### Searching among crystals that contain lithium for a given density

The goal is a crystal with a density of 4.63 g/cm³, within 0.30 g/cm³, from among 13 crystals that contain lithium. Each candidate is computed separately using PBEsol in VASP 6.6.1. The candidates and their known mean atomic masses are listed here.

\begin{tabular}{lr}
\hline
candidate & mean atomic mass (u) \\
\hline
Li4InAgGe2 (R-3m) & 49 \\
LiZn13 (Fm-3c) & 61 \\
CsLiNb2O6 (P4/mmm) & 42 \\
Li2VMn3O8 (R-3m) & 26 \\
KLiS (P6\_3/mmc) & 26 \\
LiPd3 (Cu3Au type) & 82 \\
LiIO3 (P6\_3) & 36 \\
LiTiAlPd (F-43m) & 47 \\
LiHf5 (P-62m) & 150 \\
Li2NiCuO4 (I-4m2) & 25 \\
Li2MnN2 (P-3m1) & 19 \\
Li4HCl3 (Pm-3m) & 17 \\
LiMg2Au (R-3m) & 63 \\
\hline
\end{tabular}

Earlier results for crystals that contain lithium show that those with a higher mean atomic mass mostly have a higher density. This guides the choice.

The calculation for LiHf5, the first candidate, yields 12.04 g/cm³.

The value lies above the target. Next comes LiZn13, which has a lower mean atomic mass, namely 61 u, and gives 6.59 g/cm³.

The result exceeds the target. The next candidate should have a lower mean atomic mass, and LiIO3, at 36 u, is chosen. It yields 4.72 g/cm³.

This crystal fulfils the condition. The search ends after three runs.